Target: a volume per atom of 10.355 Å³ for MoB (Cmcm), within 0.010 Å³. To get there, the biaxial strain in the (010) plane is changed and each run is calculated in UPET with PET-OMat-S. Calculations are limited to -0.5, 0, +0.5 and +1 %.

The first setting tried is +1 %, which gives 10.497 Å³. Current value too high. As stretching a crystal usually gives it more volume, +0.5 % is the setting to try now. It gives 10.440 Å³. The step helped but fell short. Next is 0 %, with 10.383 Å³. Moving further in the same direction, to −0.5 %, gives 10.323 Å³. Search ends without a match. −0.5 % and 0 % are adjacent settings, and 10.355 Å³ falls between their results. Neither is within the tolerance. The nearer one is 0 %, with 10.383 Å³. Linear interpolation puts the target at about −0.23 %.

Each run from the steps above appears here in sequence.

```
strain (%)  volume per atom (Å³)
1                         10.497
0.5                       10.440
0                         10.383
−0.5                      10.323
```